### Control of the band gap of Al4AsP3 (R3m) through the shear strain between [1-100] and [0001]

This section determines the shear strain between [1-100] and [0001] at which Al4AsP3 (R3m) has a band gap of 1.630 eV, to within 0.010 eV, using HSE03 calculations in VASP. All structures had first been relaxed using PBE. Only a fixed set of settings could be run, namely 0, +2.25, +4.5 and +6.75 %.

The first run, at 0 %, gave 1.849 eV. At the extreme setting used first, the result came out too high. This left settings on one side only, and the following run, at +2.25 %, gave 1.805 eV. Going further in the same direction, to +4.5 %, gave 1.731 eV. A straight line through the last two runs reaches the target at about +7.6 %. The nearest available setting is +6.75 %, and it gave 1.634 eV. With this value inside the tolerance, I ended the search, having made four runs.